Search for the biaxial strain in the (001) plane at which HfTiO4 (P2_1) reaches a given in-plane stress

Goal: an in-plane stress of -6.660 GPa for HfTiO4 (P2_1), within 0.600 GPa, by varying the biaxial strain in the (001) plane. All runs use PET-OMat-S in UPET. Runs are possible only at -1.6, -0.8, +0.8 and +1.6 %.

The search starts at -0.8 % with a result of -3.104 GPa. It is known that more stretching needs more tensile stress. As the value so far is too high, -1.6 % is chosen next and yields -6.562 GPa. The tolerance is met, which completes the search after two runs.